Finding the pressure that gives LiMg (CsCl type) a chosen mean nearest-neighbour distance

We ask at which pressure the mean nearest-neighbour distance of LiMg (CsCl type) reaches 2.84 Å, within 0.01 Å, and answer with revPBE calculations in VASP. We treat the settings as a discrete list: 0, 1.5, 3 and 6 GPa. A run at any value outside this list is not possible.

At 0 GPa, our first run yields 3.01 Å. So far the result is too high. We know that pressure usually brings the atoms closer together. This points us to 3 GPa, and the run there gives 2.91 Å. A straight line through the last two runs reaches the target at about 5.1 GPa. The nearest available setting is 6 GPa, which gives 2.83 Å. The result matches 2.84 Å within the tolerance, which ends the search.